Which biaxial strain in the (0001) plane gives GaInO3 (R-3) an in-plane stress of -7.2 GPa? The tolerance is 0.7 GPa. Runs with PBE in the unnamed plane-wave code settle this. The permitted settings are -2, -1, +1 and +2 %. Runs at other settings are not possible.

At +1 % the result is 3.4 GPa. The value so far is too high. It is known that more stretching needs more tensile stress. The next setting is chosen on the side this points to. That setting is -1 %. It gives -3.6 GPa. By a linear estimate, the target lies near -2.0 %. The next run uses -2 %, which is nearest. It gives -7.5 GPa. This lies within the tolerance, and the search ends.